Which of 11 crystals that contain copper has a maximum zone-centre phonon frequency without LO shift of 629.3 cm⁻¹, within 10.0 cm⁻¹? The maximum zone-centre phonon frequency without LO shift is calculated with SevenNet-l3i5 in SevenNet, one candidate at a time.

From earlier calculations, the mean nearest-neighbour distance is known for every candidate:

```
candidate	structure	mean nearest-neighbour distance (Å)
ScHfTiCuO6	R3	1.9905
Al3CoCu2	Fmm2	2.4300
CoCuRhIr	P3m1	2.5569
Cu5PdSn2	Pmm2	2.6599
InCu2Ag	Pm	2.6864
NiCuPd2Sn4	C2/m	2.6144
FeCuP	P-62m	2.3243
Al4CoNi2Cu	Pmmm	2.4957
SrCuBiO3	Cmcm	2.2221
Ti2Al8NiCu	P4/mmm	2.5680
Na2LiCuSe2	P-6m2	2.6595
```

Earlier results for crystals that contain copper suggest that a larger mean nearest-neighbour distance usually comes with a lower maximum zone-centre phonon frequency without LO shift. The search uses this.

The search starts with Ti2Al8NiCu, which gives 423.0 cm⁻¹. That is too low, so the next candidate has a smaller mean nearest-neighbour distance: SrCuBiO3, at 2.2221 Å. It gives 425.5 cm⁻¹. The last result is too low. A smaller mean nearest-neighbour distance points to ScHfTiCuO6 (1.9905 Å), which gives 633.2 cm⁻¹. That matches 629.3 cm⁻¹ within the tolerance. The search stops after three runs.